### Finding a crystal with a given change in volume per atom among phosphorus-doped crystals

The target is a change in volume per atom of 2.596 %, with a tolerance of 0.100 %, and the candidates are 11 phosphorus-doped crystals. Their change in volume per atom is calculated one by one with PBEsol in the unnamed code.

The distance to the site's neighbours of each candidate, known from earlier calculations, is listed in the table below.

```
candidate  crystal structure                                                            defect  mean distance to neighbours (Å)
CdHClO                P6_3mc                                         P-doped, cell of 32 atoms                           1.4157
KMo3Se3               P6_3/m                                         P-doped, cell of 28 atoms                           2.5190
Sc7Cl10                 C2/m                                         P-doped, cell of 34 atoms                           2.4492
MgAl2O4               spinel                                         P-doped, cell of 56 atoms                           2.3350
HgSe             zinc blende                                         P-doped, cell of 54 atoms                           2.4474
MgZnSe2                 R-3m                                         P-doped, cell of 52 atoms                           2.5746
SrZrO3                  Pnma                                         P-doped, cell of 40 atoms                           2.4532
Si2Ge3Sn               I-4m2  P-doped, +1% biaxial strain in the (001) plane, cell of 30 atoms                           2.4765
MoN                 P6_3/mmc                                         P-doped, cell of 32 atoms                           2.2962
HfTa2C3               I4/mmm                                         P-doped, cell of 30 atoms                           2.3976
Si3Ge6Sn                  Cm                                         P-doped, cell of 30 atoms                           2.3868
```

Earlier results for phosphorus-doped crystals indicate that a larger distance to the site's neighbours mostly goes together with a smaller change in volume per atom. The choice of candidates was based on this. Starting with P-doped CdHClO, the calculated change in volume per atom is 5.851 %. This is too high, so a crystal with a larger distance to the site's neighbours is tried next: P-doped MgAl2O4, whose distance to the site's neighbours is 2.3350 Å. It gives 2.554 %. With this result the search is complete: this crystal is the one that was looked for, and it took two runs to find it.